The question was at which share of Ge replaced by Pd the density of states near the Fermi level of WSiGe (I4mm) came to 0.849 states/eV per atom, within 0.030 states/eV per atom. This was answered by PBE calculations in Quantum ESPRESSO. Settings available for the runs: 0, 33.3, 66.7 and 100 %. Nothing in between could be run.

The series began at 33.3 %, with a result of 0.538 states/eV per atom. Too low. With only one point the direction was not known, so a second run followed at 0 %, giving 0.209 states/eV per atom. A straight line through the last two runs reached the target at about 65 %. The nearest available setting was 66.7 %, which gave 0.693 states/eV per atom. Fitting a straight line to the last two runs gave about 88 %. The closest setting on hand, 100 %, was run next and gave 0.833 states/eV per atom. This result was close enough to the target of 0.849 states/eV per atom, within the tolerance, and the search was finished.